At which isotropic strain does the shortest interatomic distance of PbO2 (rutile) reach 2.229 Å, within 0.003 Å? This is answered here by calculations with PBE in the unnamed plane-wave code. The data set covers the settings 0, +0.6, +1.2, +1.8, +2.4 and +3 % and no others.

The search starts at 0 %, and the value there is 2.207 Å. The value so far is too low. Since stretching the lattice lengthens the bonds, the next setting to try is +1.8 %, which gives 2.240 Å. A straight line through the last two runs reaches the target at about +1.20 %. The nearest available setting is +1.2 %, which gives 2.229 Å. Since this lies within the tolerance, the search is finished.